We look for the strain along [010] under uniaxial stress that brings the band gap of TiO2 (C2/m) to 2.88 eV, allowing a tolerance of 0.01 eV. The calculations use PBEsol in GPAW. Calculations are available only at -3, -2, -1 and 0 %, so the answer has to be one of these settings.

Starting at −3 %, we find 2.92 eV. The first run used a setting at the end of the available range, and its result was too high. Only settings on one side therefore remain, and the next to try is −1 %, which gives 2.84 eV. A linear estimate based on the last two results gives about −2.0 %. The closest setting available is −2 %, and there the result is 2.89 eV. We have thus reached 2.88 eV within the tolerance, and the search finishes here.